Adjusting biaxial strain in its plane to reach a chosen minimum direct gap in NbBiSe2S2 (single layer)

Goal: a minimum direct gap of 0.61 eV (within 0.02 eV) for NbBiSe2S2 (single layer), to be reached by adjusting the biaxial strain in its plane. All runs used PBEsol in VASP. We could run the calculations at 0, +1.5, +3 and +4.5 %, and at no other settings.

The first run, at 0 %, gave 0.32 eV. The result of the first run, made at an end of the range of settings, was too low. That left only the settings on one side. +1.5 % was tried next and gave 0.47 eV. From a straight line through the last two points, the target lay at about +2.9 %. At +3 %, the nearest available setting, the result was 0.62 eV. The search ended here, since the result was inside the tolerance. Total: three runs.